## A search of films that contain indium for a given band gap

Goal: a band gap of 0.921 eV, within 0.060 eV, among 12 films that contain indium. Candidates are run singly with r2SCAN in the unnamed plane-wave code.

Earlier calculations provide the following mean nearest-neighbour distances for the candidates.

\begin{tabular}{lrrr}
\hline
candidate & crystal structure & film & mean nearest-neighbour distance (Å) \\
\hline
InP(11-20) & wurtzite & 4.2 Å & 2.49 \\
La3In(111) & Cu3Au type & 5.9 Å & 3.33 \\
AlGaIn4As6(010) & Cm & 12.6 Å & 2.52 \\
InBiS2(100) & P2\_1/m & 12.5 Å & 2.60 \\
Mg2InCuS4(100) & I-42m & 14.0 Å & 2.38 \\
In6PN5(10-10) & P31m & 5.5 Å & 2.12 \\
InTe(001) & – & 9 Å, In at the surface & 3.09 \\
Y4InAgHg2(11-20) & R-3m & 7.8 Å & 3.13 \\
In2SbAs(110) & I-42d & 13.4 Å & 2.68 \\
In2Ir(110) & antifluorite & 4.5 Å & 2.64 \\
GaInAg2Se4(100) & I-4 & 6.0 Å & 2.43 \\
Al3In3SbAs3P2(10-10) & P31m & 12.4 Å & 2.46 \\
\hline
\end{tabular}

The choice is guided by earlier results for films that contain indium: where the mean nearest-neighbour distance is larger, the band gap is mostly smaller.

Starting with InTe(001), the calculated band gap is 0.000 eV. The value is too low. In2SbAs(110), whose mean nearest-neighbour distance is smaller at 2.68 Å, gives 0.824 eV. Linear estimate: mean nearest-neighbour distance near 2.63 Å. The nearest remaining candidate, In2Ir(110) at 2.64 Å, gives 0.000 eV. For In2Ir(110), the result departs from the target despite its mean nearest-neighbour distance. The search goes on. In6PN5(10-10) follows, chosen for its smaller mean nearest-neighbour distance of 2.12 Å. Result: 0.902 eV. That meets the target within the tolerance. This crystal is the one sought, and the search ends here.